This search concerns Ti2Ta2Nb2C3 (C2/m): which biaxial strain in the (001) plane brings its density to 9.24 g/cm³, within 0.01 g/cm³? Each run is a calculation with r2SCAN in VASP. Runs may be made at -0.75, 0, +0.75 and +1.5 %. No other settings are possible.

The initial run at 0 % gives a value of 9.15 g/cm³. As stretching a crystal usually lowers its density, and the present result is too low, the setting -0.75 % lies on the appropriate side. Its run gives 9.23 g/cm³. The target is 9.24 g/cm³, and this result falls within the tolerance. The search ends after two runs.